One candidate at a time, PET-OMat-S calculations in UPET 0.3.1 give the surface energy of 11 films with (11-20) faces, with the aim of reaching 0.40 J/m² within 0.08 J/m².

For each candidate, the mean nearest-neighbour distance is already known from earlier calculations and is given below.

| candidate | crystal structure | film | mean nearest-neighbour distance (Å) |
|---|---|---|---|
| TiTaC2(11-20) | R-3m | 9.3 Å | 2.1345 |
| Y2ScAlO6(11-20) | P-6m2 | 7.0 Å | 1.9782 |
| Cd2SeS(11-20) | R3m | 4.2 Å | 2.5215 |
| MnNiTe2(11-20) | R-3m | 7.6 Å | 2.6033 |
| TaWMoP3(11-20) | P3m1 | 4.8 Å | 2.4206 |
| Na3I2Br(11-20) | P-6m2 | 4.3 Å | 2.9633 |
| Al3CuAg(11-20) | P3m1 | 6.3 Å | 2.5545 |
| ZnS(11-20) | R3m | 7.7 Å | 2.2920 |
| Co2NiSiGe(11-20) | P3m1 | 3.8 Å | 2.3291 |
| CsKBr2(11-20) | R-3m | 7.5 Å | 3.3761 |
| Si3Ge2SnC2(11-20) | P3m1 | 3.6 Å | 1.9739 |

Since earlier results for films with (11-20) faces show that those with a larger mean nearest-neighbour distance mostly have a lower surface energy, the mean nearest-neighbour distance of each candidate offered a guide to where its surface energy would lie. The first result is that of Na3I2Br(11-20): 0.09 J/m². This is below the target, and MnNiTe2(11-20) is chosen next for its smaller mean nearest-neighbour distance of 2.6033 Å. It yields 0.43 J/m². The crystal therefore meets the condition, and no further candidates need to be checked.